This section identifies which of 14 crystals of space group Pm that contain nitrogen has a band gap of 1.19 eV, within 0.10 eV. We calculated candidates one by one with rev-vdW-DF2 in CP2K 2026.2.

The candidates and their mean nearest-neighbour distance, taken from earlier calculations, are given below.

```
candidate    mean nearest-neighbour distance (Å)
Al3In2B3N8                                 1.739
Nb3Al2GaN8                                 1.916
Nb3AlGa2N8                                 1.933
Si2Ge3SnN8                                 1.813
GaAl3N4                                    1.906
GaIn3N4                                    2.078
Al3GaInB3N8                                1.726
TiTaWN3                                    2.157
Sc3GaN4                                    2.077
Zn6WMoN8                                   1.940
Nb3Ga3N8                                   1.946
Nb3Al3N8                                   1.908
Al3Ga2B3N8                                 1.713
SiGe3Sn2N8                                 1.856
```

We guided the choice by a trend seen in earlier results for crystals of space group Pm that contain nitrogen. Those with a larger mean nearest-neighbour distance mostly show a smaller band gap.

The first calculation, for Al3In2B3N8, gives 1.81 eV. To lower the result, we chose Si2Ge3SnN8, whose mean nearest-neighbour distance is larger (1.813 Å). This gives 2.02 eV. With Si2Ge3SnN8, the value moved away from the target. The mean nearest-neighbour distance is therefore not all that matters, and we continued the search. To lower the result, we chose Nb3Al2GaN8, whose mean nearest-neighbour distance is larger (1.916 Å). This gives 1.61 eV. The result exceeds the target. Zn6WMoN8, with its larger mean nearest-neighbour distance of 1.940 Å, gives 2.17 eV. The result for Zn6WMoN8 runs against the expected trend. So the mean nearest-neighbour distance does not fully determine the outcome. To lower the result, we chose Sc3GaN4, whose mean nearest-neighbour distance is larger (2.077 Å). This gives 1.14 eV. It is therefore the crystal we were looking for. The search took five runs.